The question addressed here is which of 11 crystals of space group P-1 has a mean nearest-neighbour distance of 1.361 Å, within 0.020 Å. The mean nearest-neighbour distance is calculated for one candidate at a time with rVV10 in the unnamed plane-wave code. Each candidate's mean atomic mass has been determined previously and is shown below.

| candidate | mean atomic mass (u) |
|---|---|
| TeH5C5N3 | 17 |
| H2Se6C7 | 37 |
| C4S3Cl4 | 26 |
| Te2H3C4NO | 31 |
| H16Se2C11 | 11 |
| V2O5 | 26 |
| C4S3Br4 | 42 |
| H27SeC17 | 7 |
| H3C4N | 8 |
| TeH5C9ClO | 17 |
| PH2SeC8F3 | 18 |

The choice of candidates rests on earlier findings for crystals of space group P-1, according to which their mean atomic masses and mean nearest-neighbour distances mostly increase together. The initial candidate, V2O5, gives a value of 1.686 Å. The value lies above the target. The next candidate is therefore H3C4N, with a lower mean atomic mass of 8 u, and its calculation yields 1.163 Å. Because this value is below the target, the next calculation concerns PH2SeC8F3, whose mean atomic mass is higher, at 18 u. It returns 1.363 Å. This crystal is therefore the one sought, and the search concludes.